Screening crystals of three elements by Fermi velocity

To identify, among 9 crystals of three elements, a crystal with a Fermi velocity of 9.1 ×10⁵ m/s to within 0.3 ×10⁵ m/s, rSCAN calculations in GPAW are carried out for one candidate after another. For each candidate the volume per atom has been computed before, and the results are set out here.

```
candidate,volume per atom (Å³)
ZnAlPt (half-Heusler),17.10
NbIrRu2 (Heusler),14.94
AlMoN2 (P-3m1),9.14
LiIn2Rh (Heusler),16.96
AlAuN2 (R3m),12.48
NbWMo2 (Heusler),16.13
NbMnRu2 (Heusler),14.74
AgAu2Sn (P-6m2),21.89
TaW2Mo (Heusler),16.24
```

Which candidate to try is decided with reference to crystals of three elements, for which earlier work shows that a larger volume per atom is mostly accompanied by a higher Fermi velocity.

1. Starting with NbWMo2, one obtains a Fermi velocity of 7.2 ×10⁵ m/s.
2. Being too low, the result points towards a larger volume per atom. The choice falls on ZnAlPt (17.10 Å³), which gives 10.3 ×10⁵ m/s.
3. Of the candidates not yet calculated, LiIn2Rh, with a volume per atom of 16.96 Å³, lies nearest to the linear estimate of 16.72 Å³. It gives 9.5 ×10⁵ m/s.
4. As the result exceeds the target, the next candidate should have a smaller volume per atom. TaW2Mo, with 16.24 Å³, yields 8.0 ×10⁵ m/s.

The results so far, read alongside the rule that has steered the search, suggest that the desired crystal should have a volume per atom between 16.24 Å³ and 16.96 Å³. No untried candidate lies in this interval, so the search ends here after four runs, the closest result having been 9.5 ×10⁵ m/s, for LiIn2Rh.